The minimum optical phonon frequency of Cs2LiYCl6 (Fm-3m) is to be brought to 43.7 cm⁻¹, within 0.4 cm⁻¹, by choosing the strain along [001] under uniaxial stress. Calculations use PBE in VASP. Only the settings -2.4, -1.6, -0.8 and 0 % are available for calculation.

The first run, at -2.4 %, gives 35.9 cm⁻¹. At the starting setting, which lies at one end of the range, the value came out too low. All remaining candidates lie on one side of this setting. Of these, -0.8 % was run next. Its result is 42.1 cm⁻¹. A larger step in the same direction is needed. The run at 0 % gives 43.9 cm⁻¹. The deviation from 43.7 cm⁻¹ is within the tolerance. In total, the search took three runs. Interpolation between the runs puts exactly 43.7 cm⁻¹ at about -0.089 %.